## Search of films with (11-20) faces for a crystal of given ionisation energy

Question: which of 13 films with (11-20) faces reaches an ionisation energy of 4.61 eV, within 0.07 eV? I compute candidates one by one using PBE in GPAW.

For each candidate, the band gap is already known from earlier calculations:

| candidate | crystal structure | film | band gap (eV) |
|---|---|---|---|
| NaLiAl2S4(11-20) | P3m1 | 3.8 Å | 3.10 |
| Al2SbAs(11-20) | R3m | 12.7 Å | 0.76 |
| CdSnTe2(11-20) | R-3m | 4.5 Å | 0.84 |
| CdHgTeS(11-20) | – | 8 Å, Te at the surface | 0.76 |
| CdPbTeSe(11-20) | R3m | 4.4 Å | 2.01 |
| AlGaInAs3(11-20) | P3m1 | 6.3 Å | 0.46 |
| InCuO2(11-20) | R-3m | 10.1 Å | 0.21 |
| AlCuO2(11-20) | P6_3/mmc | 4.3 Å | 1.31 |
| Al4TeC2S(11-20) | – | 7 Å, S at the surface | 1.10 |
| CdSiN2(11-20) | R3m | 4.8 Å | 0.47 |
| TiSiC2(11-20) | P6_3mc | 8.0 Å | 0.91 |
| BaGeF6(11-20) | R-3m | 11.2 Å | 5.52 |
| Ge4SnC(11-20) | P3m1 | 7.8 Å | 0.17 |

I rely on a trend from earlier results for films with (11-20) faces: those whose band gap is larger mostly have an ionisation energy that is higher.

First, AlGaInAs3(11-20): 5.12 eV.

The result is above the target. Next is Ge4SnC(11-20), whose band gap is smaller at 0.17 eV. It gives 4.40 eV.

Too low. I pick InCuO2(11-20), with a larger band gap of 0.21 eV, and get 4.61 eV.

That puts it within the tolerance of the target, so this is the crystal sought, found after three runs.